This search goes through 13 crystals that contain barium looking for a mean nearest-neighbour distance of 2.36 Å, within 0.04 Å. We run MS-B86bl in VASP 6.6.1 on one candidate at a time. Each candidate's mean atomic mass is known in advance, and the list is below.

| candidate | structure | mean atomic mass (u) |
|---|---|---|
| Ba2IrO4 | I4/mmm | 76 |
| BaRuO3 | cubic perovskite | 57 |
| BaNbO3 | cubic perovskite | 56 |
| Ba2HfTiO6 | Fm-3m | 60 |
| Ba2CuO3 | Immm | 64 |
| Ba2TiNbO6 | Fm-3m | 51 |
| Ba2ZrTiO6 | Fm-3m | 51 |
| Ba3SeS2 | P-3m1 | 93 |
| BaSrO2 | P4/mmm | 64 |
| BaSnO3 | cubic perovskite | 61 |
| BaSe | CsCl type | 108 |
| Ba2TiSnO6 | Fm-3m | 54 |
| BaTiO3 | R3m | 47 |

We lean on earlier results for crystals that contain barium, in which a higher mean atomic mass mostly goes together with a larger mean nearest-neighbour distance. Starting with BaTiO3, we get a mean nearest-neighbour distance of 2.08 Å. That is too low, so we moved to a crystal with a higher mean atomic mass: BaRuO3, at 57 u. It gives 2.19 Å. The straight line through the last two results reaches the target at a mean atomic mass of about 72 u, so Ba2IrO4, with 76 u, is next. It comes out at 2.23 Å. The result is below the target, so the next pick has a higher mean atomic mass. That is Ba3SeS2, with 93 u, and it gives 3.26 Å. Here is where things stand: no remaining candidate has a mean atomic mass between 76 u and 93 u, which is the window the results and the search rule point to. The nearest value we found was 2.23 Å, for Ba2IrO4. That closes the search.